Among 11 crystals of space group Imm2, one is sought whose Debye temperature lies within 9.0 K of 330.5 K. Each candidate is calculated in turn with PET-MAD-S 1.6 in UPET. Below is the known mean atomic mass of every candidate.

| candidate | mean atomic mass (u) |
|---|---|
| ZnHg2TeS2 | 109.7 |
| AlIn2SbP2 | 73.4 |
| HfMoP2 | 84.1 |
| Al2Ga3As3N2 | 51.6 |
| Ga2InSbP2 | 73.0 |
| Ga2In3P5 | 63.9 |
| Zn5SeS4 | 53.4 |
| Al2GaSb2P | 66.4 |
| Ga3SbAsP | 72.8 |
| GaIn4Sb5 | 113.8 |
| Cu2GeTe3 | 97.1 |

Among crystals of space group Imm2, earlier calculations indicate that a higher mean atomic mass usually goes with a lower Debye temperature, and the search is guided accordingly.

First to be calculated is Al2Ga3As3N2, with 437.1 K.

Too high. Moving to a higher mean atomic mass, the search takes AlIn2SbP2, whose mean atomic mass is 73.4 u, and obtains 278.3 K.

Linear estimate from the last two results: a mean atomic mass of about 66.2 u. The closest candidate left is Al2GaSb2P, at 66.4 u, which gives 312.7 K.

Joining the two latest results by a straight line places the target near a mean atomic mass of 62.8 u. Ga2In3P5, with 63.9 u, is the nearest remaining candidate and yields 333.7 K.

That identifies the crystal in question, and the search stops here.